We are looking among 12 crystals that contain niobium for one with a density of states near the Fermi level of 0.339 states/eV per atom, give or take 0.040 states/eV per atom. Each candidate is calculated separately with PBEsol in Quantum ESPRESSO 7.5. Earlier calculations provide the mean nearest-neighbour distance for every candidate, listed in the following table.

| candidate | mean nearest-neighbour distance (Å) |
|---|---|
| ZrNb4C2N3 (R3m) | 2.2015 |
| TaNbGe2 (R-3m) | 2.5963 |
| TaNb2C3 (Immm) | 2.2156 |
| NbRe2 (CdI2 type) | 2.6978 |
| Nb3V2N5 (Amm2) | 2.1305 |
| NbRu3 (Cu3Au type) | 2.7218 |
| K2NbCuO4 (P-6m2) | 2.0819 |
| Nb3V2N5 (R-3m) | 2.1123 |
| ZrNb (P2_1/m) | 2.8253 |
| TaNb2CN2 (P-3m1) | 2.1787 |
| TiNb2Ru3 (P4/mmm) | 2.6744 |
| Li2NbAgO4 (P-6m2) | 1.9926 |

Earlier results for crystals that contain niobium show that those with a larger mean nearest-neighbour distance mostly have a higher density of states near the Fermi level. We use this to choose the next candidate. Starting with Nb3V2N5 (Amm2), we get 0.148 states/eV per atom. Too low. We move to a larger mean nearest-neighbour distance and take TaNb2C3, with 2.2156 Å, which gives 0.328 states/eV per atom. That is close enough to 0.339 states/eV per atom. This crystal is the answer, and the search took two runs.